We wanted to find the pressure at which BaFe2As2 (I4/mmm) had a lattice parameter a of 3.82 Å, give or take 0.01 Å. For that we ran PBEsol in Quantum ESPRESSO. Only the settings 0, 5, 10 and 20 GPa are admissible for the calculations.

We started at 0 GPa and got 3.91 Å. At this point the value was too high. We knew that pressure usually shortens the lattice parameters, so we moved to 10 GPa, which gave 3.85 Å. The last change helped but fell short, so the next run went further, at 20 GPa, and gave 3.82 Å. That landed within the tolerance, which ended the search.